I search for the biaxial strain in the (110) plane that brings the density of BaYAs (I4/mmm) to 5.620 g/cm³ ± 0.020 g/cm³, calculating with PBE in Quantum ESPRESSO 7.5. Runs are available at -2, -1, 0, +1 and +2 % and at no other settings.

My first run is at 0 %. It gives 5.799 g/cm³. The value so far is too high. Since stretching a crystal usually lowers its density, I moved to +1 %, which gives 5.710 g/cm³. Drawing a straight line through the last two results puts the target near +2.0 %. At +2 %, the nearest setting, I obtain 5.618 g/cm³. That is within the tolerance, so the search ends here.